# Finding the biaxial strain in the (001) plane that gives BP (zinc blende) a chosen volume per atom

The aim is to find the biaxial strain in the (001) plane that gives BP (zinc blende) a volume per atom of 11.864 Å³, to within 0.020 Å³. Runs with WC in SIESTA 5.4.2 settle the question. Runs are available only at the following settings: 0, +0.8, +1.6 and +2.4 %.

Starting at 0 %, the calculation gives 11.729 Å³.

Going to +1.6 % is the natural next step, because the value is too low and stretching a crystal usually gives it more volume. The run at +1.6 % gives 12.015 Å³.

A linear estimate based on the last two runs suggests +0.76 %. Since +0.8 % is the nearest setting available, that is where the next run goes. It gives 11.872 Å³.

That is within the tolerance, so the search ends here.